To find out at which share of Se replaced by I the lattice parameter a of MgSe (zinc blende) equals 5.9934 Å to within 0.0040 Å, a series of r2SCAN calculations was run in VASP. Only the settings 0, 3.7, 6.25 and 12.5 % were available for the runs.

The first run, at 12.5 %, gives 6.0262 Å.

Run one used an end setting and came out too high. That leaves settings on one side only. Next is 6.25 %, which gives 5.9934 Å. This is close enough to the target of 5.9934 Å, so the search ended after two runs.